### Locating the pressure at which Pt2SiGe (Pmn2_1) attains a target lattice parameter c

Objective: the pressure at which Pt2SiGe (Pmn2_1) has a lattice parameter c of 6.0621 Å, to within 0.0060 Å. Method: MACE-MPA-0 as implemented in MACE. Calculations are available only at the following settings: 0, 5, 10 and 20 GPa.

The first setting, 0 GPa, yields 6.1342 Å. It is known that pressure usually shortens the lattice parameters. As the value so far is too high, the search moves to 5 GPa, which gives 6.0918 Å. Taking the last two results as linear gives about 8.5 GPa for the target. The nearest available setting is 10 GPa, with 6.0583 Å. This agrees with the target within the tolerance. The search ends after three runs.